**Tuning the density of MgCdTeS (R3m) by biaxial strain in the (10-10) plane**

This section describes a search for the biaxial strain in the (10-10) plane that brings the density of MgCdTeS (R3m) to 4.14 g/cm³, with a tolerance of 0.01 g/cm³. All runs use PBE in VASP. Runs are possible at the following settings only: 0, +1, +2 and +3 %.

A first calculation at 0 % yields 4.18 g/cm³. Because stretching a crystal usually lowers its density and the current value is too high, +1 % is chosen for the next run. It yields 4.14 g/cm³. The target is met at +1 %, where the value is 4.14 g/cm³. The search required two runs.